An electron affinity of 2.732 eV, within 0.100 eV, is the target for a search among 16 sheets that contain iodine. Each candidate is calculated in turn with PBE+D3(BJ) in GPAW. The band gap of each candidate is known from earlier calculations and is listed below.

```
candidate,form,band gap (eV)
CdPbI4,2 layers,2.16
CrI2,single layer,0.19
NaGeI3,2 layers,2.61
YSbI6,2 layers,2.65
BiIO,2 layers,1.57
CdI2,single layer,2.45
SI2O6,single layer,2.14
CaPb3I8,2 layers,2.73
Cd2AsI,single layer,0.29
TiPbI3Cl3,single layer,1.22
MgCdI4,single layer,2.31
MgI2,2 layers,3.61
LiAuI4,2 layers,0.64
SbI3,3 layers,2.05
PbI2,"turned 180°, I over I",2.42
CaMg2I6,2 layers,3.61
```

Among sheets that contain iodine, a larger band gap has mostly gone with a smaller electron affinity in earlier results. The choice of candidate is guided by this. For TiPbI3Cl3, the first candidate, an electron affinity of 5.101 eV is obtained. As the last value lies above the target, MgI2, with a larger band gap of 3.61 eV, follows. It yields 2.722 eV. This is the crystal that was looked for. The search is concluded after two runs.